The biaxial strain in the (100) plane needed for a given density of Ti4TaC5 (I4/mmm)

The question here is at which biaxial strain in the (100) plane the density of Ti4TaC5 (I4/mmm) reaches 6.97 g/cm³, within 0.01 g/cm³. Calculations with PBE in VASP answer it. Keep in mind that we can only run the calculations at -0.8, 0, +0.8 and +1.6 %, so the answer has to be one of those settings.

A first run at 0 % gives 6.89 g/cm³.

The current result is too low, and stretching a crystal usually lowers its density. Putting those two together, the next setting to try was -0.8 %. It gave 6.97 g/cm³. This result is within the tolerance, which ends the search.